**Biaxial strain in the (001) plane required for a target band gap in HfTi3O8 (Pm)**

To find the biaxial strain in the (001) plane giving HfTi3O8 (Pm) a band gap of 2.71 eV (tolerance 0.02 eV), a series of PBE calculations was run in CP2K 2026.2. All calculations used geometries relaxed beforehand with PBEsol. Settings other than -2, -1, 0, +1 and +2 % cannot be run.

At -1 %, the calculated value is 3.08 eV. Too high. With a single point the direction is undetermined, so 0 % is tried next and gives 2.96 eV. A straight line through the last two points meets the target at about +2.1 %, so the next run is at +2 %, the nearest available setting. It gives 2.71 eV. The result is within the tolerance, so no further runs are needed. Total: three runs.